For Co2Ge (P6_3/mmc), we search for the pressure that gives a mean nearest-neighbour distance of 2.3369 Å, within 0.0010 Å, using PET-MAD-S 1.6 as implemented in UPET. We compute this quantity only at 0, 2, 4, 6 and 8 GPa.

We start at 8 GPa and obtain 2.3151 Å. The value so far is too low. Since pressure usually brings the atoms closer together, the next run uses 4 GPa, which gives 2.3291 Å.

A straight line through the last two runs reaches the target at about 1.8 GPa. The nearest available setting, 2 GPa, gives 2.3368 Å. This result lies within the tolerance, and the search ends.

The complete set of runs, in the order we ran them, is as follows.

| pressure (GPa) | mean nearest-neighbour distance (Å) |
|---|---|
| 8 | 2.3151 |
| 4 | 2.3291 |
| 2 | 2.3368 |